Finding the pressure that gives NbRu (P4/mmm) a chosen lattice parameter a

We vary the pressure for NbRu (P4/mmm). The goal is a lattice parameter a of 3.0510 Å, within 0.0020 Å. The calculations use PBE in CP2K 2026.2. Settings in between cannot be run. The allowed settings are 0, 3, 6 and 12 GPa.

At 0 GPa, the first run gives 3.0753 Å. The last result was too high. The next step follows from the fact that pressure usually shortens the lattice parameters. We therefore try 6 GPa. The run gives 3.0513 Å. This result matches 3.0510 Å within the tolerance. So the search is complete.